Films that contain mercury: search for a given band gap

To find which of 9 films that contain mercury reaches a band gap of 0.43 eV within 0.04 eV, we ran PBEsol calculations in the unnamed plane-wave code, one candidate at a time.

Earlier calculations had given the mean nearest-neighbour distance for every candidate, as shown in the following table.

```
candidate	crystal structure	film	mean nearest-neighbour distance (Å)
ThHg2(11-20)	P6_3/mmc	9.7 Å	2.9792
GaHgSbTe(11-20)	R3m	11.1 Å	2.6598
Tl2HgSiTe4(001)	I-42m	14.0 Å	2.8027
ZnCd2Hg3Te3S3(010)	Cm	6.5 Å	2.5018
Hg5Si2Ge3S5(11-20)	–	9 Å, Si at the surface	2.4285
ZnCd2HgO4(11-20)	P3m1	3.5 Å	2.0129
Cd5HgO6(010)	C2/m	5.0 Å	2.2753
HgTe(110)	zinc blende	9.3 Å	2.7589
Y4InAgHg2(11-20)	R-3m	10.3 Å	3.0801
```

Earlier results for films that contain mercury showed that those with a larger mean nearest-neighbour distance mostly have a smaller band gap. This guided the choice of candidates. A first calculation for ThHg2(11-20) gave 0.00 eV. Too low. The next candidate, GaHgSbTe(11-20), had a smaller mean nearest-neighbour distance of 2.6598 Å and came out at 0.64 eV. A straight line through the last two results put the target at a mean nearest-neighbour distance of about 2.7646 Å. The nearest remaining candidate was HgTe(110) (2.7589 Å), which gave 0.62 eV. The value was above the target. We moved to a larger mean nearest-neighbour distance and took Tl2HgSiTe4(001) (2.8027 Å), which gave 0.00 eV. The search ended without a match. Based on the results so far and the rule that guided the search, the wanted crystal should have had a mean nearest-neighbour distance between 2.7589 Å and 2.8027 Å, but none of the untried candidates fell in that range. The closest result was that of HgTe(110), at 0.62 eV.